Which of these 12 crystals of space group Amm2 reaches a Debye temperature of 304 K? A miss of up to 10 K is allowed. We compute the Debye temperature of one candidate after another, using PET-OMat-S in UPET 0.3.1.

From earlier calculations we have the mean nearest-neighbour distance of all candidates. The table lists them.

| candidate | mean nearest-neighbour distance (Å) |
|---|---|
| Y3Sc3FeSb2 | 2.8932 |
| PdPtSi | 2.4547 |
| Co3Cu3W2 | 2.5090 |
| ZrHf2Cr3N6 | 2.1036 |
| FeCuBC | 1.8560 |
| LaNbCoAu | 2.6617 |
| Hf3Nb3B4 | 2.2506 |
| Ni5RhMo2 | 2.5409 |
| IrRu5WMo | 2.6898 |
| Ni2CuAg3Sn2 | 2.7415 |
| ScNbGe2 | 2.7037 |
| CoPd5Si2Ge | 2.4033 |

Earlier results for crystals of space group Amm2 show a pattern. Those with a larger mean nearest-neighbour distance mostly have a lower Debye temperature. This guides our choice. Start with LaNbCoAu. The calculated Debye temperature is 195 K. Too low. The next candidate should have a smaller mean nearest-neighbour distance. We take CoPd5Si2Ge (2.4033 Å), which gives 308 K. That is the crystal we wanted. It took two runs.